# Adjusting shear strain between [001] and [110] to reach a target Fermi velocity in CoSi2 (fluorite)

To find the shear strain between [001] and [110] that gives CoSi2 (fluorite) a Fermi velocity of 7.543 ×10⁵ m/s (within 0.010 ×10⁵ m/s), we ran a series of LDA calculations in CP2K 2026.2. For this question, the choice is limited to 0, +1.5, +3 and +4.5 %, since those are the only settings at which runs are possible.

We start at 0 %. This gives 7.623 ×10⁵ m/s. Starting from an extreme setting, the first result was too high. Settings on that side are exhausted by definition, so we move inward to +3 %. The result there is 7.457 ×10⁵ m/s. A linear estimate from the last two runs puts the target near +1.4 %. We run at +1.5 %, the closest available setting, and get 7.543 ×10⁵ m/s. This is acceptably close to the target of 7.543 ×10⁵ m/s, so the search is complete.